This search goes through 12 crystals that contain palladium until one reaches a density of 9.29 g/cm³ within 0.30 g/cm³. Calculations use PBEsol in GPAW, one candidate at a time.

The mean atomic mass of each candidate is already known:

```
candidate           mean atomic mass (u)
CoNi2Pd (F-43m)                     70.7
NiPd7B4 (Cm)                        70.6
Ag2PdSn (Heusler)                  110.2
NbPdGe (P4/nmm)                     90.7
AlFeCo3Pd3 (P-4m2)                  72.4
In3Ni2Pd (Cmmm)                     94.7
SrPd2Ge2 (I4/mmm)                   89.1
Pd3Pt3Sb2 (I-4m2)                  143.5
AgPd2Ru (Heusler)                  105.4
Pd5Pt3 (R-3m)                      139.7
Ni2PdPtSi4 (Pm)                     66.4
Al3CdPd2 (Fmm2)                     67.7
```

Previous results for crystals that contain palladium show mean atomic mass and density rising together in most cases, with a higher mean atomic mass usually paired with a higher density. This guides the selection.

Starting with Ni2PdPtSi4, we obtain a density of 8.29 g/cm³.

The value falls short. AlFeCo3Pd3, with a higher mean atomic mass of 72.4 u, is tried next and gives 9.52 g/cm³.

It is the crystal that was looked for, found after two runs.